The task is to find, among 12 crystals of space group P4/mmm, one with a density of states near the Fermi level of 0.17 states/eV per atom to within 0.03 states/eV per atom. I run PW91 in Elk for one candidate after another. The crystal structures used here had been relaxed beforehand with PBEsol.

The table below lists the mean atomic mass of each candidate, which is already known.

```
candidate,mean atomic mass (u)
HfMoC2,75
WMo3,118
TiAl6W,49
NbVN2,43
NbMoN2,54
Ta3W,182
HfTaC2,96
ScBN2,21
Nb3W,116
Re3W,186
ZrAl6W,55
HfWC2,97
```

The choice follows what earlier results show for crystals of space group P4/mmm, namely that the density of states near the Fermi level tends to rise with the mean atomic mass.

First I calculate Re3W and get 0.91 states/eV per atom. Too high, so I move to a lower mean atomic mass and pick ZrAl6W (55 u). The result is 0.36 states/eV per atom. The result is above the target. Next is NbVN2, with a lower mean atomic mass of 43 u, which gives 0.72 states/eV per atom. With NbVN2 the result went the wrong way, which shows that the mean atomic mass is not the only factor. I carry on. The next candidate, ScBN2, has a lower mean atomic mass (21 u), as the last result was too high. It gives 0.16 states/eV per atom. The result lies within the tolerance, so this crystal is the one sought.